# Finding the biaxial strain in the (0001) plane that gives GeTe (R3m) a chosen mean nearest-neighbour distance

The goal here is to find the biaxial strain in the (0001) plane at which GeTe (R3m) has a mean nearest-neighbour distance of 2.814 Å, within 0.003 Å. We answer this with r2SCAN, using VASP 6.6.1. The runs can only be made at the following settings: -2, -1, 0, +1 and +2 %.

A first calculation at −1 % yields 2.800 Å. To correct a value that is too low, we use the fact that stretching a crystal usually moves its atoms apart. This leads to +1 %, and the run gives 2.829 Å.

From the last two runs, a linear estimate gives about 0.0 %. The run at 0 %, the nearest setting available, yields 2.814 Å. With this result close enough to 2.814 Å, the search ends after three runs.

All runs described so far are summarised below, in the order in which they were performed.

```
strain (%)	mean nearest-neighbour distance (Å)
-1	2.800
1	2.829
0	2.814
```